I ask at which share of Si replaced by Ge the lattice parameter c of WSi2 (I4/mmm) reaches 8.05 Å, within 0.02 Å, and answer this with vdW-DF3-opt1 calculations in Quantum ESPRESSO. The settings available to me were 0, 12.5, 62.5, 87.5 and 100 %, and I have no results in between.

My first run, at 87.5 %, gives 8.14 Å. Since the result is too high and one run does not indicate the direction, I add a run at 100 %, which gives 8.19 Å. The last two runs, joined by a straight line, put the target at roughly 65 %. At 62.5 %, the nearest available setting, I find 8.06 Å. The result agrees with 8.05 Å within the tolerance, which concluded the search. In total I made three runs.